### Finding the pressure at which Sr2NiIrO6 (I4/m) reaches a target maximum atomic spin moment

To find the pressure that brings the maximum atomic spin moment of Sr2NiIrO6 (I4/m) to 1.229 μB (tolerance 0.020 μB), we ran a series of optB88-vdW calculations in VASP. Prior to these calculations, all structures were relaxed with PBE. Only the settings 0, 4, 8, 12 and 16 GPa are accessible in the present set of runs.

At 0 GPa, the initial calculation yields 1.639 μB. 4 GPa was tried next, because the first run, made at the end of the range of settings, gave a value that was too high and left candidates on one side only. It gave 1.635 μB. The last step went in the right direction but not far enough, so we continued to 8 GPa, which gives 1.610 μB. Continuing beyond the previous setting to 16 GPa gives 1.235 μB. With 1.235 μB at 16 GPa, the search ends after four runs.